I ask at which biaxial strain in the (0001) plane the density of SrGaSiH (P3m1) reaches 4.177 g/cm³, within 0.009 g/cm³, and answer it with PBEsol calculations in GPAW 26.7.0. I can only run calculations at the following settings: 0, +1.2, +2.4 and +3.6 %.

I start at 0 % and obtain 4.236 g/cm³. I next try +2.4 %, because the current value is too high and stretching a crystal usually lowers its density. The run gives 4.117 g/cm³. A straight line through the last two runs reaches the target at about +1.2 %. The nearest setting available is +1.2 %, which gives 4.175 g/cm³. With this value inside the tolerance, the search is complete after three runs.